We search 9 sheets that contain tellurium for one with an interlayer binding energy of 0.347 J/m², within 0.006 J/m². One candidate at a time is calculated with rev-vdW-DF2 in Quantum ESPRESSO. Earlier calculations give the layer spacing of each candidate, as listed below.

```json
[
  {"candidate": "GaInTe2", "form": "turned 180°, Te over In", "layer spacing (Å)": 8.739},
  {"candidate": "GeBi2Te4", "form": "parallel, Te over a deeper Te", "layer spacing (Å)": 13.897},
  {"candidate": "WTe2", "form": "turned 180°, Te over W", "layer spacing (Å)": 7.099},
  {"candidate": "CoTe2", "form": "parallel, Te over Co", "layer spacing (Å)": 5.990},
  {"candidate": "PtTe", "form": "parallel, Te over Te", "layer spacing (Å)": 7.543},
  {"candidate": "PbBi2Te4", "form": "parallel, Te over Te", "layer spacing (Å)": 15.277},
  {"candidate": "MoTeSe", "form": "parallel, Te over a hollow", "layer spacing (Å)": 6.784},
  {"candidate": "MoTe2", "form": "parallel, Te over Te", "layer spacing (Å)": 7.823},
  {"candidate": "SnTeS", "form": "parallel, Te over S", "layer spacing (Å)": 7.079}
]
```

The choice is guided by earlier results for sheets that contain tellurium. In these, the crystals with a larger layer spacing mostly have a lower interlayer binding energy.

The first candidate is MoTe2. Its interlayer binding energy comes out as 0.207 J/m². Too low. Following the rule of thumb, we pick CoTe2, with a smaller layer spacing of 5.990 Å. The result is 0.508 J/m². From the last two results, a straight line points to a layer spacing near 6.970 Å. SnTeS is nearest among those left, with 7.079 Å, and gives 0.203 J/m². Linear estimate: a layer spacing of about 6.565 Å. Nearest candidate left: MoTeSe, with 6.784 Å. Result: 0.348 J/m². The value is within the tolerance. This crystal is therefore the one sought, and the search ends after four runs.